Among 13 crystals of space group I-4m2, I look for one with a longitudinal speed of sound of 6.059 km/s, within 0.100 km/s, calculating one candidate at a time with PBE in CP2K. The table below lists the mean atomic mass of each candidate, which is already known.

| candidate | mean atomic mass (u) |
|---|---|
| In3Sb2As | 110.48 |
| GeSnO4 | 42.56 |
| Si2Ge3Sn | 65.46 |
| ZrGeO4 | 37.98 |
| Al3AsP2 | 36.30 |
| AlB2N3 | 15.10 |
| ZrHfS4 | 66.33 |
| ZrHfO4 | 55.62 |
| AlB2As3 | 45.56 |
| Al3SbAs2 | 58.76 |
| Ga2InN3 | 49.38 |
| Cd3Se2S | 87.87 |
| Si2Ge | 42.93 |

Earlier results for crystals of space group I-4m2 show that those with a higher mean atomic mass mostly have a lower longitudinal speed of sound, and I use that to guide the choice. I start with ZrGeO4, which gives 6.841 km/s. The value is too high. Next is AlB2As3, with a higher mean atomic mass of 45.56 u, and it gives 6.687 km/s. From the last two results, a straight line gives about 76.47 u for the mean atomic mass. I take ZrHfS4 (66.33 u), the nearest candidate left, and get 4.481 km/s. A linear estimate places the target at a mean atomic mass near 51.47 u. Among the remaining crystals, Ga2InN3 with 49.38 u is closest. It gives 6.427 km/s. A straight line through the last two results puts the target at a mean atomic mass of about 52.59 u. Of the crystals left, ZrHfO4 comes nearest (55.62 u), and it gives 6.040 km/s. It falls within the tolerance, so this crystal is the one, found after five runs.